Question: at which pressure does the volume per atom of Al3NiCu (P3m1) reach 13.1 Å³, within 0.1 Å³? We answer this with PBEsol calculations in VASP. Runs are only possible at 0, 2.5, 5 and 10 GPa.

The search begins at 0 GPa, with a result of 14.0 Å³.
The last result is too high. The relevant physics is that pressure lowers the volume per atom. 2.5 GPa lies on the side this suggests. Its result is 13.7 Å³.
The last change helped but did not reach the target. We go further, to 10 GPa, and get 13.1 Å³.
This value is close enough to the target of 13.1 Å³. The search took three runs.